One candidate at a time, PBE calculations in VASP 6.6.1 give the density of 12 crystals of space group P2/m, until one reaches 13.541 g/cm³ within 0.400 g/cm³. Each candidate's mean atomic mass is already available, as listed here.

```
candidate     mean atomic mass (u)
NaCrTeS4                     47.26
Cd4Te2SeS                   101.98
GaCdS2Cl                     56.34
MnCrB8                       19.34
NbVW2                       127.88
Gd4SeSO4                     80.40
Ir2RuWO8                     66.45
MnFe2Pt3                    125.31
Sn2Pb2P2BrCl                103.64
Ta2Se5                      108.11
Mg7CdO8                      25.66
BaLuAl4Ge4                   71.07
```

For crystals of space group P2/m, previous calculations show a trend: the mean atomic mass and the density mostly rise together. A higher mean atomic mass therefore suggests a higher density.

The calculation for Ir2RuWO8, the first candidate, gives 9.954 g/cm³. The result is below the target. We turn to Cd4Te2SeS, whose mean atomic mass is higher at 101.98 u, and obtain 6.656 g/cm³. The result for Cd4Te2SeS moved away from the target, against the rule of thumb. So the mean atomic mass is not all that counts, and the search continues. Since the value falls short of the target, NbVW2 follows, with a higher mean atomic mass of 127.88 u. It yields 13.348 g/cm³. That settles the search: this crystal is the one wanted.